**Target Fermi velocity of WMoN2 (P-3m1): scan over biaxial strain in the (11-20) plane**

The task was to find the biaxial strain in the (11-20) plane at which the Fermi velocity of WMoN2 (P-3m1) reached 7.349 ×10⁵ m/s, within 0.030 ×10⁵ m/s. This was answered with calculations using PBEsol in Quantum ESPRESSO. Runs could be carried out only at -2, -1, 0, +1 and +2 %.

A first run was made at 0 %. It gave 7.447 ×10⁵ m/s. This came out too high, but one run alone did not show the direction, so a second run followed at +2 %, giving 7.064 ×10⁵ m/s. With the target lying between the runs at 0 % and +2 %, the next setting was +1 %. The result was 7.282 ×10⁵ m/s. No setting met the requirement. The neighbouring settings 0 % and +1 % gave results on either side of 7.349 ×10⁵ m/s, and both were outside the tolerance. +1 % came closest, at 7.282 ×10⁵ m/s, and linear interpolation placed the target at roughly +0.6 %.